The biaxial strain in the (001) plane is varied until the density of PdPt7Si7Ge (Pm) comes to 11.812 g/cm³, within 0.020 g/cm³. The runs use PBEsol in the unnamed plane-wave code. The available settings are 0, +1, +2 and +3 %, and no others can be run.

At +3 %, the first value is 11.684 g/cm³.

The current result is too low, and stretching a crystal usually lowers its density. The search therefore continues with +1 %, which gives 11.916 g/cm³.

By a linear estimate from the last two runs, the target lies at about +1.9 %. The next run uses the nearest setting, +2 %, and gives 11.799 g/cm³.

That lies within the tolerance around the target of 11.812 g/cm³. The search stops here.